For AlBPN (P3m1), the biaxial strain in the (0001) plane is sought at which the mean nearest-neighbour distance equals 1.7689 Å to within 0.0010 Å. The calculations employ PBEsol and were run in Quantum ESPRESSO. Runs are possible at 0, +0.8, +1.6 and +2.4 % and at no other settings.

The initial run was made at +2.4 % and produced 1.7836 Å. Because stretching a crystal usually moves its atoms apart, a value that is too high indicates which side of the range to pursue. The run at +0.8 % was chosen on that basis and yields 1.7722 Å. A straight line through the last two runs reaches the target at about +0.34 %. The nearest available setting is 0 %, which gave 1.7662 Å. Between the neighbouring settings 0 % and +0.8 % the result passes the target of 1.7689 Å, yet neither setting lies within the tolerance. The nearest result is that of 0 %, namely 1.7662 Å. Interpolating linearly, the target would be reached at roughly +0.36 %.